Control of the lattice parameter a of HgPbSeS (R3m) by the pressure

At which pressure does the lattice parameter a of HgPbSeS (R3m) reach 4.120 Å, within 0.007 Å? LDA calculations in SIESTA answer this. Calculations are available only at the following settings: 0, 1, 2 and 3 GPa.

At 0 GPa, the first run yields 4.202 Å. The value so far is too high. Since pressure usually shortens the lattice parameters, the next run uses 2 GPa, which gives 4.132 Å. The last step fell short of the target, so the search continues to 3 GPa, which gives 4.098 Å. The search ends without a setting that meets the target. The settings 2 GPa and 3 GPa are adjacent, and their results enclose 4.120 Å, yet both lie outside the tolerance. Of the two, 2 GPa comes closest with 4.132 Å. Interpolating linearly gives about 2.4 GPa.